We determine, with PBE+D3(BJ) in Quantum ESPRESSO, the biaxial strain in the (110) plane at which AlP (zinc blende) attains a volume per atom of 20.9 Å³ to within 0.1 Å³. Calculations are available only at -2.4, -1.2, 0, +1.2 and +2.4 %.

The first run, at 0 %, gives 20.2 Å³.
The result so far is too low. Given that stretching a crystal usually gives it more volume, +1.2 % is run next and yields 20.6 Å³.
A straight line through the last two runs reaches the target at about +2.1 %. The nearest available setting, +2.4 %, gives 20.9 Å³.
This is within tolerance of the target, and no further runs are needed.